## Searching crystals of three elements for a chosen density

The task is to find which of 13 crystals of three elements comes to a density of 10.2 g/cm³, allowing 0.2 g/cm³. The candidates are calculated with PET-OMat-S in UPET, one at a time.

The following table gives the mean atomic mass of all candidates, which is known beforehand.

| candidate | structure | mean atomic mass (u) |
|---|---|---|
| Fe2CoPt | P-6m2 | 91.4 |
| ZnGeO3 | C2/c | 37.2 |
| Cr2WN3 | P-6m2 | 55.0 |
| Fe2Co3Cu3 | P-4m2 | 59.9 |
| VMoN2 | P4/mmm | 43.7 |
| In5Au6Bi | R32 | 163.7 |
| LiAu2H6 | P321 | 45.2 |
| Ge2Pb3C | I-4m2 | 129.8 |
| Ti3W3C5 | Cm | 68.7 |
| YInN2 | P4/mmm | 57.9 |
| TaWN | R-3m | 126.3 |
| TaAl6W | P-6m2 | 65.8 |
| FePdB2 | I-4m2 | 46.0 |

For crystals of three elements, previous calculations suggest that a higher mean atomic mass usually goes together with a higher density. The search made use of this trend.

Fe2CoPt is calculated first, with a result of 11.8 g/cm³. This is too high, so the next candidate has a lower mean atomic mass: Ti3W3C5, with 68.7 u. It gives 10.2 g/cm³. This is within the tolerance of the target, so this crystal is the one that was looked for.